This search looked for the strain along [1-100] under uniaxial stress at which ZrHfN2 (P-6m2) had a density of 10.300 g/cm³, within 0.004 g/cm³. All runs used PBE in Quantum ESPRESSO. Runs could be carried out only at -0.5, 0, +0.5 and +1 %.

Starting at 0 %, the calculation returned 10.360 g/cm³. The result was too high, and it is known that stretching a crystal usually lowers its density. The search therefore moved to +0.5 %, which gave 10.331 g/cm³.

Drawing a straight line through the last two results gave about +1.03 % for the target. The run at +1 %, the nearest possible setting, gave 10.300 g/cm³. This was within the tolerance, and the search ended there.

The table below lists all runs described above, in the order in which they were made.

```
strain (%),density (g/cm³)
0,10.360
0.5,10.331
1,10.300
```